We look for the biaxial strain in the (001) plane at which TiN (rock salt) has a maximum zone-centre phonon frequency without LO shift of 553.6 cm⁻¹. A deviation of up to 0.9 cm⁻¹ is accepted. The calculations use PET-OMAD-S in UPET 0.3.1. The available settings are limited to 0, +0.75, +1.5 and +2.25 %.

The search starts at 0 %. The result is 535.3 cm⁻¹. The first run was made at a setting at one end of the range, and its value was too low, so only settings on one side remain. The next run therefore uses +0.75 %, which gives 542.1 cm⁻¹. Drawing a straight line through the last two results gives about +2.02 % for the target. The nearest setting available is +2.25 %. It yields 553.6 cm⁻¹. That meets the target of 553.6 cm⁻¹. No further runs are needed.